### Searching crystals that contain gallium for a target effective electron mass

The goal is to find, among 9 crystals that contain gallium, one with an effective electron mass of 0.549 mₑ ± 0.010 mₑ. Each candidate is calculated with HISS in the unnamed code. Known values of minimum direct gap from earlier calculations are collected here for all candidates.

| candidate | structure | minimum direct gap (eV) |
|---|---|---|
| LuGaO3 | R-3c | 6.9 |
| AlGa2Au3O6 | C2/m | 2.5 |
| Al2Ga4P3N3 | P3m1 | 0.6 |
| AlGa2Cu3O6 | C2/m | 3.8 |
| MgGaInSe4 | R3m | 0.8 |
| Sc2Ga2InN5 | C2/m | 4.0 |
| Al2GaIn2P5 | R3m | 2.4 |
| Al2Ga4Sb3P3 | P3m1 | 0.5 |
| ScGaO3 | R-3c | 6.7 |

For crystals that contain gallium, earlier results link a larger minimum direct gap to a larger effective electron mass in most cases. This trend guides which candidate is tried next. Starting with AlGa2Au3O6, we obtain an effective electron mass of 0.531 mₑ. Since the value is too low, we choose Sc2Ga2InN5, whose minimum direct gap is larger at 4.0 eV. The result is 0.550 mₑ. This crystal meets the target of 0.549 mₑ within tolerance, so the search stops.